### Choice of share of Se replaced by Te for a set lattice parameter a of MgZnSe2 (R3m)

The question is at which share of Se replaced by Te the lattice parameter a of MgZnSe2 (R3m) reaches 4.32 Å, within 0.02 Å. Calculations with PBEsol in VASP 6.6.1 answer it. Only the settings 0, 25, 50, 75 and 100 % are available for runs.

The first run, at 50 %, gives 4.24 Å. The target is higher. With one run only, the way to go is unclear. The next run is at 25 %. It gives 4.16 Å. A straight line through the two latest points reaches the target at roughly 75 %. The setting 75 % comes closest. The run there gives 4.33 Å. This lies within the tolerance, and the search ends.